### Searching single layers for a given ionisation energy

Which of these 9 single layers reaches an ionisation energy of 8.02 eV, within 0.05 eV? Candidates are calculated singly with PBE0@PBE in GPAW. The structures had been relaxed beforehand with a different method, rev-vdW-DF2.

From earlier calculations, the candidates have the following values of band gap.

| candidate | band gap (eV) |
|---|---|
| Sn2BiSb3Te8 | 1.4 |
| MoTe2 | 2.3 |
| PbSe | 2.6 |
| WS2 | 3.1 |
| WSe2 | 2.9 |
| Pb2TeSe | 1.8 |
| WTe2 | 2.3 |
| PbBr2 | 4.4 |
| MoS2 | 3.1 |

For single layers, earlier results show that those with a larger band gap mostly have a higher ionisation energy, so the choice follows band gap.

We start with WS2: 6.28 eV. To bring the value up, we choose a larger band gap. PbBr2 has 4.4 eV and gives 8.02 eV. This crystal meets the tolerance and ends the search.